The question is at which thickness of a film with (001) faces the minimum direct gap of LiGaO2 (I4_1/amd) reaches 2.752 eV, within 0.040 eV. I answer it with r2SCAN calculations in VASP. Before these calculations, PBEsol serves to relax the crystal structures. Keep in mind that the setup allows 4.3, 6.4, 8.5 and 10.7 Å and nothing else.

Starting at 8.5 Å, I get a value of 2.651 eV. The value lies below the target. To find the direction, I add a run at 10.7 Å, which gives 2.749 eV. This meets the target 2.752 eV within the tolerance, so no further runs are needed.